# Search over biaxial strain in the (001) plane for a chosen band gap of KMgF3 (cubic perovskite)

The question is at which biaxial strain in the (001) plane the band gap of KMgF3 (cubic perovskite) reaches 6.617 eV, within 0.020 eV. This is answered by calculations with PBE in VASP. Runs can only be performed at the following settings: 0, +1.2, +2.4 and +3.6 %.

The initial run was done at 0 % and yields 6.973 eV.

The first run was made at an extreme of the available settings, and its result was too high. Only settings on one side therefore remain, so +2.4 % was tried next. This gave 6.731 eV.

The linear estimate based on the last two points is about +3.5 %. Since +3.6 % is the nearest setting that can be used, it was run next and yields 6.612 eV.

The target of 6.617 eV is thus met within tolerance, and the search stops here.

The runs are summarized in the following table, in chronological order.

```
strain (%)  band gap (eV)
0                   6.973
2.4                 6.731
3.6                 6.612
```